Finding the share of F replaced by Cl that gives LiF (rock salt) a chosen lattice parameter a

What share of F replaced by Cl gives LiF (rock salt) a lattice parameter a of 5.0383 Å, within 0.0600 Å? r2SCAN+D3(BJ)-ATM calculations in the unnamed code provide the answer. The choice is limited to 0, 25, 50, 75 and 100 %, since runs are possible only there.

At 25 %, the first run gives 4.3621 Å. A second run is needed to find the direction, as the value is too low. At 75 % it gives 4.8858 Å.

A straight line through the last two runs reaches the target at about 90 %. The nearest available setting, 100 %, gives 5.0739 Å. This meets the target of 5.0383 Å within the tolerance after three runs.